Among 15 crystals that contain aluminium, the one with an effective hole mass of 0.870 mₑ, within 0.100 mₑ, was sought by calculating one candidate after another with PBE in VASP.

For each candidate, the minimum direct gap is already known from previous calculations and is shown below.

```
candidate               minimum direct gap (eV)
Y2ScAl2N5 (C2/m)                          1.500
GaAl3N4 (Pm)                              3.387
ZnAlInS4 (R3m)                            1.377
Al8GaInAs10 (Cm)                          1.190
MgZnAl4O8 (Cm)                            3.268
Al2GaBAs4 (Pm)                            0.417
Al2Ga3Sb2As3 (Imm2)                       0.330
Zn3AlGaO6 (R3m)                           1.198
AlGaSbP (Cm)                              0.482
ScAl2GaS6 (R3)                            1.932
Al2Ga3InAs6 (C2)                          0.496
YScAlBiO6 (R3)                            2.656
TaNbAl2Pb4O12 (I4/mmm)                    1.212
YScAlN3 (Imm2)                            1.175
BaHfAl2O6 (R3)                            4.299
```

The choice of candidates was guided by a trend seen earlier for crystals that contain aluminium: where the minimum direct gap is larger, the effective hole mass is mostly larger as well.

The search begins with Al2GaBAs4, which gives an effective hole mass of 0.195 mₑ.

The value is too low, which points to a crystal with a larger minimum direct gap, and YScAlN3, whose minimum direct gap is 1.175 eV, yields 0.385 mₑ.

Drawing a straight line through the last two points gives a minimum direct gap of roughly 3.110 eV for the target, and the nearest remaining candidate, MgZnAl4O8 (3.268 eV), yields 3.973 mₑ.

A linear estimate from the two latest results places the target near a minimum direct gap of 1.458 eV, so Y2ScAl2N5, whose minimum direct gap of 1.500 eV is the closest among those remaining, is next. It gives 0.442 mₑ.

The two most recent results, joined by a straight line, point to a minimum direct gap near 1.714 eV, and ScAl2GaS6, with 1.932 eV the closest of those left, gives 0.827 mₑ.

This is the crystal that was sought, and the search ends here.